At which pressure does the effective hole mass of LiSn2BiO6 (R3) reach 1.60 mₑ, within 0.01 mₑ? Calculations with PBEsol in VASP answer this. The possible settings are 0, 2, 4, 6 and 8 GPa. Values between them were not calculated.

The first run is made at 0 GPa. The result is 1.68 mₑ.

A result that is too high at an extreme setting leaves settings on one side only. The search therefore continued with 4 GPa. This run gave 1.60 mₑ.

This is close enough to the target. The search took two runs in all.